Among 13 crystals of the WC type, one with a density of 7.97 g/cm³ within 0.50 g/cm³ is searched for. Each candidate is calculated in turn with RPBE using SIESTA.

The following table gives the mean atomic mass of each candidate, known in advance.

| candidate | mean atomic mass (u) |
|---|---|
| AgIr | 150.05 |
| CoAg | 83.40 |
| WC | 97.93 |
| ZrC | 51.62 |
| TaP | 105.96 |
| HfN | 96.25 |
| AgRu | 104.47 |
| SiC | 20.05 |
| TaN | 97.48 |
| MoC | 53.98 |
| AlCu | 45.26 |
| AlN | 20.49 |
| MoP | 63.46 |

The choice is guided by a trend seen in earlier results for crystals of the WC type: the mean atomic mass and the density mostly rise together.

First, AgIr is calculated. Its density is 15.21 g/cm³.

Too high. A lower mean atomic mass is chosen next, that of CoAg (83.40 u), which yields 9.04 g/cm³.

The linear estimate based on the last two results is a mean atomic mass of 71.84 u. MoP, with 63.46 u, is the closest candidate left, and 7.13 g/cm³ is obtained.

The search is recorded as unsuccessful after three runs. The mean atomic mass of the wanted crystal should lie between 63.46 u and 83.40 u, as inferred from the results and the rule that guided the search. Among the untried candidates, none has a mean atomic mass in that range. Of the computed crystals, MoP came closest, at 7.13 g/cm³.